Finding the share of Cs replaced by K that gives Cs2PdCl4 (P4/mmm) a set volume per atom

The task: find the share of Cs replaced by K that gives Cs2PdCl4 (P4/mmm) a volume per atom of 35.232 Å³, within 0.400 Å³. We calculate with PBEsol in VASP 6.6.1. We restrict the search to the settings we can compute, which are 0, 25, 50, 75 and 100 %.

The search starts at 0 %, with a result of 35.941 Å³. The first run used a setting at one end of the range and gave a value that is too high. Only settings on one side remain. The next run therefore uses 25 %, which gives 34.180 Å³. Two neighbouring settings, 0 % and 25 %, enclose the target of 35.232 Å³. Still, both results miss the tolerance, and no setting lies between them. We take 0 % as the closest, at 35.941 Å³. The straight-line estimate for the target is about 10 %.